At which biaxial strain in the (110) plane does the density of Ba2ZrTiO6 (P4mm) reach 5.84 g/cm³, within 0.02 g/cm³? We answer this with PBE calculations in VASP. Calculations are available only at -1.5, 0, +1.5 and +3 %.

At 0 %, the result is 5.96 g/cm³. The current value is too high, and stretching a crystal usually lowers its density. The search therefore moves to +1.5 %, with 5.84 g/cm³. With this result within tolerance, the search for 5.84 g/cm³ ends.